At which biaxial strain in the (001) plane does the mean nearest-neighbour distance of Ga2NiS4 (C2/m) come to 2.271 Å, within 0.001 Å? The following runs with rev-vdW-DF2 in VASP settle this. In this workflow the setting can take the values -4.5, -3, -1.5 and 0 % and nothing in between.

A first run at 0 % yields 2.286 Å. The current value is too high. Since stretching a crystal usually moves its atoms apart, the next setting has to lie on the side that corrects this, which is -3 %. It gives 2.276 Å. Drawing a straight line through the last two results, we expect the target near -4.5 %. We run the closest available setting, -4.5 %, and get 2.271 Å. The result is within the tolerance, which ends the search.